The target is a volume per atom of 9.850 Å³ ± 0.020 Å³ for Ti4CN3 (R-3m). The required biaxial strain in the (0001) plane is found from CHGNet 0.3.0 runs in the chgnet package. The accessible settings are restricted to -3, -1.5, 0, +1.5 and +3 %.

A first calculation at 0 % yields 9.743 Å³. The value is too low. Since stretching a crystal usually gives it more volume, the next setting is +1.5 %, which gives 9.857 Å³. This is within tolerance, and the search ends.